**Tuning the density of ZrTiSi2 (Pmn2_1) by pressure**

For ZrTiSi2 (Pmn2_1), the question is which pressure gives a density of 5.041 g/cm³ within 0.010 g/cm³. Each run is a PET-OMat-S calculation in UPET. The answer is limited to the computed settings, which are 0, 2.5, 5 and 7.5 GPa.

The first run, at 0 GPa, gives 4.950 g/cm³. The value so far is too low. Since pressure raises the density, the next run uses 5 GPa, which gives 5.121 g/cm³.

Drawing a straight line through the last two runs puts the target near 2.7 GPa. The closest available setting is 2.5 GPa, which gives 5.037 g/cm³. The result meets the target of 5.041 g/cm³ within the tolerance. The search is complete.